Using HSE06@PBE in GPAW 26.7.0, I looked for the biaxial strain in the (0001) plane that brings the band gap of MgZnSn2O6 (R3) to 3.618 eV, to within 0.030 eV. The crystal structures were relaxed beforehand with a different method, PBEsol. Keep in mind that we can run it at 0, +1.2, +2.4 and +3.6 %, and at no other setting.

The first run was at 0 %, with a result of 3.761 eV. The first run was at one end of the available settings, and its result came out too high. That leaves only the settings on one side, so the next run used +2.4 %, which gives 3.424 eV. Going by a straight line through the last two points, the target should be reached near +1.0 %. The nearest available setting, +1.2 %, gave 3.604 eV. This result is close enough to 3.618 eV, so no further runs are needed. The search took three runs in total.